Among 11 antimony-doped crystals that contain sulfur, we look for a change in volume per atom of 1.3 %, within 0.1 %. The change in volume per atom of each candidate is calculated in turn, with MACE-MPA-0+D3(BJ) in MACE 0.3.16.

The table below lists the distance to the site's neighbours of each candidate, taken from earlier calculations.

```
candidate,crystal structure,defect,mean distance to neighbours (Å)
In4Te2SeS,P3m1,"Sb-doped, cell of 32 atoms",2.803
WS2,P6_3/mmc,"Sb-doped, cell of 24 atoms",2.556
Mo2TeSeS2,P3m1,"Sb-doped, cell of 24 atoms",2.734
W2Mo2SeS7,Cm,"Sb-doped, cell of 24 atoms",2.568
HfSn2SeS5,P3m1,"Sb-doped, cell of 36 atoms",2.896
Zn2CdTeS2,P3m1,"Sb-doped, cell of 36 atoms",2.646
HfSn3S8,Cm,"Sb-doped, cell of 24 atoms",2.605
MoSeS,P-6m2,"Sb-doped, cell of 24 atoms",2.552
WMo3Se2S6,P3m1,"Sb-doped, cell of 36 atoms",2.768
Ga4TeSe2S,P3m1,"Sb-doped, cell of 32 atoms",2.602
SnS2,CdI2 type,"Sb-doped, cell of 27 atoms",2.599
```

Earlier results for antimony-doped crystals that contain sulfur show that those with a larger distance to the site's neighbours mostly have a smaller change in volume per atom. We use this to guide the choice.

For Sb-doped Mo2TeSeS2, our first candidate, the calculation gives 0.4 %.

Since we are below the target, we move to a smaller distance to the site's neighbours. The candidate is Sb-doped Zn2CdTeS2 (2.646 Å), and it gives 1.3 %.

So this crystal fits the target within the tolerance, and we stop here.